How the share of Si replaced by Ge is chosen to give Si5SnC6 (Cm) a wanted formation energy

For Si5SnC6 (Cm), a formation energy of 0.021 eV/atom is wanted, with a tolerance of 0.020 eV/atom. The share of Si replaced by Ge is changed from run to run, and the formation energy is calculated each time with r2SCAN in GPAW. It should be kept in mind that runs are possible at 0, 20, 60, 80 and 100 % and at no other settings.

To begin with, a calculation is made at 60 %. It gives 0.231 eV/atom. Here the result lies too high. To find out which way to go, a second run is needed, and it is made at 0 %. A value of −0.073 eV/atom is obtained. A linear estimate from the last two runs puts the target at about 19 %. Since the nearest setting that can be used is 20 %, the next run is made there. It gives 0.034 eV/atom. The required accuracy has been reached, and the search is finished with three runs.